Among 12 films that contain silicon, one with an ionisation energy of 5.199 eV, within 0.100 eV, is sought. Candidates are calculated one at a time with PBE in GPAW 26.7.0.

The table below lists the band gap of every candidate, taken from earlier calculations.

```
candidate          crystal structure             film  band gap (eV)
Si2Ge(100)                     I-4m2  7.9 Å, H-capped          1.210
Si3Ge2SnC2(11-20)               P3m1            3.6 Å          0.745
MgSiO3(100)                     C2/m            5.2 Å          2.834
TiSiO4(100)                   Pmn2_1            4.2 Å          0.554
SiGeC(11-20)                    P3m1           10.0 Å          0.213
Si3GeSn2(11-20)                 P3m1  8.4 Å, H-capped          1.189
SiGeO4(001)                   P2_1/c            7.0 Å          2.925
SiGe(10-10)                     R-3m  3.4 Å, H-capped          2.252
Si3Ge(001)                      Cmcm  5.9 Å, H-capped          1.520
SiSn2C(11-20)                   P3m1            3.9 Å          0.403
SiGe2C(11-20)                   P3m1            7.2 Å          0.207
SnSiO4(110)                   C222_1           15.8 Å          2.527
```

Earlier results for films that contain silicon show that those with a larger band gap mostly have a higher ionisation energy. The choice of candidate follows this rule.

The calculation for SiSn2C(11-20), taken first, yields 4.533 eV. Since the result is too low, Si3Ge2SnC2(11-20) is taken next, with its larger band gap of 0.745 eV. It gives 4.665 eV. A straight line through the last two results puts the target at a band gap of about 2.129 eV. Of the crystals left, SiGe(10-10) comes nearest, at 2.252 eV, and gives 5.233 eV. The crystal sought is thus found, its value meeting the target of 5.199 eV within the tolerance.